This problem asks for the thickness of a film with (001) faces that brings the ionisation energy of ScN (rock salt) to 3.662 eV, within 0.004 eV. Each run is an r2SCAN+D3(BJ)-ATM calculation in the unnamed plane-wave code. A run may be performed at each of the settings 6.8, 11.3, 15.8 and 20.3 Å, but at no other setting.

The search begins at 15.8 Å, where the result is 3.685 eV.

This exceeds the target. To learn which way to go, a second run is made at 20.3 Å, which gives 3.697 eV.

The result moved away from the target. The next run is therefore made at 11.3 Å, on the other side, and gives 3.663 eV.

This lies within the tolerance of the target value, and no further runs are needed.